The aim is to find the strain along [001] under uniaxial stress at which the volume per atom of Si2GeO6 (C2) reaches 13.177 Å³, within 0.020 Å³. Calculations with PET-OMAD-S in UPET answer this. The search is restricted to -2, -1, 0, +1 and +2 %, since runs are possible at these settings alone.

The first run, at 0 %, gives 13.100 Å³. The value obtained so far was too low. It is known that stretching a crystal usually gives it more volume. The next run therefore used +2 %, on the side this points to. It gave 13.266 Å³. A linear estimate puts the target at roughly +0.9 %. The nearest setting, +1 %, gives 13.181 Å³. The target was 13.177 Å³, and this result lies within the tolerance. The search therefore ends.

The complete set of runs is given below in the order of execution.

```
strain (%)  volume per atom (Å³)
0                         13.100
2                         13.266
1                         13.181
```